# Screening crystals that contain tellurium for a wanted minimum direct gap

Question: which of 10 crystals that contain tellurium has a minimum direct gap of 1.7 eV, within 0.1 eV? The minimum direct gap is calculated for one candidate at a time, with PBEsol0 in VASP. Before these calculations, all structures had been relaxed using PBE+D3(BJ). Known mean atomic masses of the candidates:

| candidate | mean atomic mass (u) |
|---|---|
| Ga4TeSe2S (P3m1) | 74.56 |
| Sb4Te3Se3 (Pm) | 110.68 |
| BiSb3Te6 (Pm) | 133.99 |
| BiSbTe3 (P2_1/m) | 142.71 |
| GaTe (P-6m2) | 98.66 |
| In4Te2SeS (P3m1) | 103.19 |
| WMoTe2Se2 (P-6m2) | 115.49 |
| Al2TeSe (R3m) | 65.13 |
| Al4Te2SeS (P3m1) | 59.27 |
| Mo2TeSe3 (P3m1) | 92.74 |

Earlier results for crystals that contain tellurium show that those with a higher mean atomic mass mostly have a smaller minimum direct gap. This guides the choice.

Starting with In4Te2SeS, the minimum direct gap comes out at 1.3 eV. The result lies below the target. The next candidate therefore has a lower mean atomic mass: Ga4TeSe2S, at 74.56 u, which gives 1.8 eV. That matches. Search done after two runs.